The task is to find, among 11 crystals that contain selenium, a crystal whose formation energy is -0.32 eV/atom within 0.04 eV/atom. I run PBE in CP2K for one candidate after another. The mean atomic mass of each candidate is already known and listed below.

| candidate | structure | mean atomic mass (u) |
|---|---|---|
| IrTeSe | Pmn2_1 | 132.93 |
| Zn2Hg3Se2S3 | Cm | 98.67 |
| Pb7Se5S2 | Immm | 136.38 |
| Hg6TeSe5 | P3m1 | 143.83 |
| Nb2Se5 | Cmmm | 82.95 |
| GaIn3Te2Se2 | F222 | 103.42 |
| LiY3Se2S3 | P-62m | 58.64 |
| Li2Pd3Se8S | R-3m | 71.21 |
| HfSn3TeSe2S5 | P1 | 81.71 |
| K6NbVSe8 | R3 | 63.14 |
| Cd3HgSe2S2 | Pmm2 | 94.99 |

I choose the candidates using a trend from earlier results: among crystals that contain selenium, the formation energy is mostly higher where the mean atomic mass is higher. My first calculation is for HfSn3TeSe2S5, which gives -0.54 eV/atom. I need a higher value, so I go to a crystal with a higher mean atomic mass. For Zn2Hg3Se2S3, with 98.67 u, I get -0.42 eV/atom. The last two results, joined by a straight line, point to a mean atomic mass of about 112.80 u. I pick GaIn3Te2Se2, the nearest remaining candidate with 103.42 u, which gives -0.33 eV/atom. It matches the target of -0.32 eV/atom within the tolerance, so this is the crystal I was looking for.